This part of the report searches for the biaxial strain in the (001) plane that gives Na4BrCl3 (Pm-3m) a mean nearest-neighbour distance of 2.831 Å, within 0.002 Å, based on calculations with PET-MAD-S 1.6 in UPET 0.3.1. Only the settings 0, +1.5, +3 and +4.5 % were available for the runs.

At 0 %, the first calculation gives 2.848 Å. Run one used an end setting and came out too high. That leaves settings on one side only. Next is +3 %, which gives 2.816 Å. According to a straight line through the last two points, the target lies at about +1.6 %. The nearest setting that can be used is +1.5 %, which gives 2.832 Å. This meets the target of 2.831 Å within the tolerance, which brought the search to an end.

For reference, every run from this search is collected in the following table, in the order they were made.

```
strain (%)	mean nearest-neighbour distance (Å)
0	2.848
3	2.816
1.5	2.832
```